Al2Au (antifluorite): adjusting strain along [111] under uniaxial stress to reach a chosen mean nearest-neighbour distance

We look for the strain along [111] under uniaxial stress that gives Al2Au (antifluorite) a mean nearest-neighbour distance of 2.5931 Å, to within 0.0007 Å, using PBEsol in the unnamed code. The only settings we can calculate are -1, -0.5, 0, +0.5 and +1 %.

The run at 0 % gives 2.5994 Å. So far the value is too high, and stretching a crystal usually moves its atoms apart. This points to −0.5 % as the next setting. It gives 2.5930 Å. This is within the tolerance, so the search stops here. Interpolation between the runs gives about −0.492 % for exactly 2.5931 Å.